Runs with PBEsol in the unnamed plane-wave code are made on 14 crystals of three elements, one candidate at a time, to find one with an elastic constant C44 of 46.16 GPa to within 4.00 GPa.

For each candidate, the volume per atom from previous calculations is listed below.

```
candidate          volume per atom (Å³)
Sc2SeS (R-3m)                    18.346
Sc2Ni3S2 (R-3m)                  14.524
NbPdSi (P-62m)                   14.865
GaCd3N (Pm-3m)                   18.780
TiAl2Ru3 (P4/mmm)                13.514
ZrMo3N4 (P-6m2)                  10.305
InNi2Ag (Heusler)                14.050
Ca3GeN (Pm-3m)                   21.507
LaScO3 (P-6m2)                   18.264
Ga5AsP4 (R3m)                    20.595
GaInO3 (R32)                     11.182
BeTeO4 (I-4)                     14.958
PbSb2O6 (R3)                     14.731
LiYGe (P6_3mc)                   19.421
```

Earlier results for crystals of three elements show that those with a larger volume per atom mostly have a lower elastic constant C44, which guides the choice here.

First up is NbPdSi, which gives 130.13 GPa. Since that is too high, Ca3GeN is run next for its larger volume per atom (21.507 Å³). It gives 44.20 GPa. This is the crystal we were looking for, so the search stops here.